## Strain along [0001] under uniaxial stress needed for a target uniaxial stress in AlGa2InSb4 (R3m)

Target: uniaxial stress of AlGa2InSb4 (R3m) at -2.776 GPa ± 0.300 GPa. Variable: strain along [0001] under uniaxial stress. Method r2SCAN, program VASP 6.6.1. Runs are available only at -3, -1.5, +1.5 and +3 %.

First run at +3 % gives 2.700 GPa. The result is too high, and more stretching needs more tensile stress. That points to +1.5 %, which was run next and gives 1.398 GPa. Estimate by straight line: -3.3 %. Next run at -3 %: -2.803 GPa. This is within the tolerance around the target of -2.776 GPa, so the search ends here after three runs.

Table of runs, in the sequence in which they were carried out:

```
strain (%),uniaxial stress (GPa)
3,2.700
1.5,1.398
-3,-2.803
```